There are 10 crystals of three elements. We need one with a maximum zone-centre phonon frequency without LO shift of 212 cm⁻¹ within 9 cm⁻¹. Each candidate is run separately with PBE+D3(BJ) in VASP 6.6.1.

Earlier runs already give the mean nearest-neighbour distance for all candidates. See the table.

| candidate | structure | mean nearest-neighbour distance (Å) |
|---|---|---|
| Zr3Se4S2 | C2/m | 2.6114 |
| CaMg2N2 | P-3m1 | 2.2029 |
| PtPBr | P3m1 | 2.4799 |
| Cd2AsI | R3m | 2.6803 |
| ZnSn5O6 | Pmm2 | 2.1594 |
| SiSeS | P3m1 | 2.3714 |
| NbMoS4 | P-6m2 | 2.4315 |
| LiAlBr4 | P-4m2 | 2.4853 |
| GeSeS | P2/m | 2.4737 |
| GePbP2 | P3m1 | 2.4169 |

Earlier results for crystals of three elements show that a larger mean nearest-neighbour distance mostly goes with a lower maximum zone-centre phonon frequency without LO shift. This guides the choice. Run 1 is GePbP2. The maximum zone-centre phonon frequency without LO shift comes out at 405 cm⁻¹. Too high, so we look for a larger mean nearest-neighbour distance. Zr3Se4S2 has 2.6114 Å. It gives 303 cm⁻¹. Too high. We choose Cd2AsI, with a larger mean nearest-neighbour distance of 2.6803 Å. It gives 207 cm⁻¹. This is the crystal that was looked for. The search ends after three runs.